At which biaxial strain in the (001) plane does the volume per atom of Fe5Co3 (Im-3m) reach 11.40 Å³, within 0.01 Å³? Calculations with EAM in LAMMPS are used to find out. Only the settings -0.8, 0, +0.8 and +1.6 % can be computed.

Run one is made at 0 % and gives 11.45 Å³. The value so far is too high. Since stretching a crystal usually gives it more volume, the next setting is -0.8 %. It gives 11.40 Å³. With the target at 11.40 Å³, the result falls within the tolerance. The search therefore stops.